### Searching crystals of space group Pm-3m for a chosen maximum zone-centre phonon frequency without LO shift

To find which of 13 crystals of space group Pm-3m reached a maximum zone-centre phonon frequency without LO shift of 630 cm⁻¹, within 20 cm⁻¹, candidates were calculated singly with PBEsol in the unnamed code. For each candidate, the bulk modulus was known from previous calculations. These values are collected in the following table.

| candidate | bulk modulus (GPa) |
|---|---|
| Ca3ZnO | 51 |
| Sr3ZnO | 38 |
| TaNb3C4 | 327 |
| Pd3RuSi8 | 156 |
| Ti3NbN4 | 310 |
| Ba3ZnO | 33 |
| Mg3GaN | 77 |
| Ta3WC4 | 356 |
| Ca3MgO | 44 |
| Ti3CdC | 158 |
| Pd3PtSi8 | 148 |
| HfTa3C4 | 322 |
| MgSc3O | 91 |

The choice of candidates drew on a pattern seen earlier in crystals of space group Pm-3m: where the bulk modulus was higher, the maximum zone-centre phonon frequency without LO shift was mostly higher as well. First came Ba3ZnO, and its maximum zone-centre phonon frequency without LO shift turned out to be 153 cm⁻¹. The value was too low, pointing to a higher bulk modulus. The next candidate, Ta3WC4 with 356 GPa, gave 638 cm⁻¹. This crystal met the target, and the search ended there.